To find a crystal among 10 crystals of space group C2/m that contain chlorine with a density of 2.03 g/cm³, within 0.09 g/cm³, the candidates were calculated one by one with PET-OMat-S, using UPET.

For all candidates, the mean atomic mass had already been established. It is listed below.

| candidate | mean atomic mass (u) |
|---|---|
| Cs2BrCl | 95 |
| Sr2CN2Cl2 | 41 |
| Na3Ag2Cl5 | 46 |
| Li4BrCl3 | 27 |
| Bi3Sb4Cl3 | 122 |
| Na3In2Cl5 | 48 |
| Na5I2Cl3 | 48 |
| Na3Li2Cl5 | 26 |
| BaBi2Cl8 | 76 |
| Ni3P2Cl2 | 44 |

The choice was guided by earlier results for crystals of space group C2/m that contain chlorine, in which a higher mean atomic mass mostly went with a higher density.

The search began with Bi3Sb4Cl3, which gave 6.01 g/cm³. The value exceeded the target, and Na3Li2Cl5, whose mean atomic mass of 26 u was lower, was calculated next. It gave 2.09 g/cm³. With this result the crystal being looked for had been found, after two runs.